To find the biaxial strain in the (010) plane that gives W3Si5Ge (Cm) a mean nearest-neighbour distance of 2.604 Å (within 0.004 Å), we ran a series of PET-OMat-S calculations in UPET 0.3.1. For this question, the choice is limited to -3, -2, -1 and 0 %, since those are the only settings at which runs are possible.

A first calculation at 0 % returns 2.616 Å. At this point the result is too high. It is known that stretching a crystal usually moves its atoms apart. Following that, the next run uses −1 %, and the value there is 2.594 Å. The search ends without a match. Settings −1 % and 0 % are adjacent and bracket the target of 2.604 Å, yet both miss the tolerance. Of the two, −1 % comes closest with 2.594 Å. Interpolating linearly between them puts the target at roughly −0.5 %.